Screening crystals with the wurtzite structure for a wanted minimum direct gap

Here there are 10 crystals with the wurtzite structure, and the goal is the one whose minimum direct gap comes to 2.216 eV, within 0.200 eV. Each candidate is calculated separately with G0W0@PBE, using ABINIT. The geometries used here come from an earlier relaxation with PBE.

Each candidate's mean atomic mass is already available, as listed here:

| candidate | mean atomic mass (u) |
|---|---|
| SnC | 65 |
| CuCl | 49 |
| GaP | 50 |
| AlAs | 51 |
| CdTe | 120 |
| CdSe | 96 |
| MgTe | 76 |
| MgO | 20 |
| CdS | 72 |
| LiBr | 43 |

Earlier results for crystals with the wurtzite structure show that a higher mean atomic mass mostly goes with a smaller minimum direct gap, and we use that to pick the next candidate.

Our first pick is MgO. It comes out at 5.557 eV. We're above the target, so we pick SnC, whose mean atomic mass of 65 u is higher. That gives 1.254 eV. The linear estimate from the last two results is a mean atomic mass of about 55 u. Of those left, AlAs is nearest, with 51 u, and it comes out at 2.337 eV. That settles it: this crystal is the one we were looking for.